Control of density in Co3RuSi8 (R-3m) by pressure

This memo describes a search for the pressure at which Co3RuSi8 (R-3m) has a density of 5.452 g/cm³, with a tolerance of 0.010 g/cm³. The calculations use PBEsol in CP2K. Only the following settings can be evaluated: 0, 2, 4, 6 and 8 GPa.

A first calculation at 0 GPa yields 5.288 g/cm³.

At this stage the result is too low. It is known that pressure raises the density. The search therefore moves to 2 GPa, where the value is 5.344 g/cm³.

A straight line through the last two runs reaches the target at about 5.9 GPa. The nearest available setting is 6 GPa, which gives 5.450 g/cm³.

The result is close enough to the target, and the search stops after three runs.